Which of these 15 crystals of space group P-6m2 that contain selenium has a density of 3.977 g/cm³, within 0.200 g/cm³? We calculate the density one candidate at a time with PBE in VASP.

The mean atomic mass is already known for every candidate and is listed below.

```
candidate  mean atomic mass (u)
As3Se2                       77
GaSe5                        77
PtSeS4                       67
Ga2SnSe                      84
ZnSe                         72
GaSbTeSe2                    95
SbSeBr3                      88
ZnBe4Se                      30
Au2PtSe4                    129
NbPdSe3                      87
Zr2SeS2                      65
Nb2SnSe                      96
BaCd3Se4                     99
Be2CdSe                      52
Ca2Se                        53
```

Previous calculations on crystals of space group P-6m2 that contain selenium show a pattern: where the mean atomic mass is higher, the density is mostly higher as well. This steers our choice.

We began with Ga2SnSe, whose density comes out at 6.061 g/cm³.

To bring the value down to the target, we chose a crystal with a lower mean atomic mass, namely Be2CdSe at 52 u. The result is 4.600 g/cm³.

From the last two points, a straight line suggests a mean atomic mass of about 38 u. We picked ZnBe4Se, the closest remaining candidate at 30 u, and got 3.582 g/cm³.

Here is where things stand: no remaining candidate has a mean atomic mass between 30 u and 52 u, which is the window the results and the search rule point to. The nearest value we found was 3.582 g/cm³, for ZnBe4Se. That closes the search.